Selection by maximum zone-centre phonon frequency without LO shift among crystals of space group R-3m

The maximum zone-centre phonon frequency without LO shift of 12 crystals of space group R-3m is computed candidate by candidate at the MACE-MPA-0 level in MACE until a value of 268 cm⁻¹ within 20 cm⁻¹ is obtained. The bulk modulus of each candidate, as known from earlier calculations, is listed in the following table.

| candidate | bulk modulus (GPa) |
|---|---|
| Ti3Nb2N5 | 276 |
| ScMnIn2Ni4 | 121 |
| Ge3Sn3P8 | 69 |
| Li6ZnCd | 18 |
| CsIBr2 | 11 |
| HfTaNb2N4 | 321 |
| LaNd | 28 |
| FeNi4Au2 | 166 |
| TaNb2CrN4 | 294 |
| Ni3Ag2 | 135 |
| TlCd3 | 27 |
| Hf2FePt3 | 214 |

Candidates are selected on the basis that, for crystals of space group R-3m, earlier results mostly link a higher bulk modulus with a higher maximum zone-centre phonon frequency without LO shift. A value of 111 cm⁻¹ is obtained for TlCd3, the first candidate. As the result is too low, Ni3Ag2 is calculated next, its bulk modulus of 135 GPa being higher. It yields 255 cm⁻¹. With this value, the target of 268 cm⁻¹ is reached, and this crystal was taken as the answer after two runs.